Using PBEsol in VASP 6.6.1, we determined the biaxial strain in the (0001) plane required for the maximum zone-centre phonon frequency without LO shift of Mg2TeS (P3m1) to equal 361.27 cm⁻¹ within 0.80 cm⁻¹. Runs are available at -2, -1, 0, +1 and +2 % and at no other settings.

The search started at +1 %, where the value obtained was 359.52 cm⁻¹. The result lies below the target. To establish the trend, a second point was calculated at 0 %, giving 363.45 cm⁻¹. Although the target of 361.27 cm⁻¹ is bracketed by the results for 0 % and +1 %, two neighbouring settings, neither lies within the tolerance, so the search stops without a match. The closest result is 359.52 cm⁻¹, obtained with +1 %. Interpolating linearly, the target would be reached at roughly +0.6 %.